We search 9 crystals with the zinc-blende structure for one with a longitudinal speed of sound of 4.80 km/s to within 0.20 km/s, running PBE+D3 calculations in CP2K one candidate at a time. The candidates and their mean atomic mass, which is known in advance, are as follows.

```
candidate  mean atomic mass (u)
CdSe                         96
BAs                          43
GaBi                        139
CdS                          72
InAs                         95
CuBr                         72
GeC                          42
LiBr                         43
InP                          73
```

Earlier results give us a hint for crystals with the zinc-blende structure. Those whose mean atomic mass is higher mostly have a longitudinal speed of sound that is lower, so we pick candidates with that in mind.

The search begins with BAs, which gives 7.63 km/s. Since the result is above the target, we pick a crystal with a higher mean atomic mass, namely InAs (95 u). It gives 3.96 km/s. Drawing a straight line through the two latest results suggests a mean atomic mass of about 83 u. The closest remaining candidate is InP (73 u), which gives 4.71 km/s. This is close enough, so the search ends with this crystal after three runs.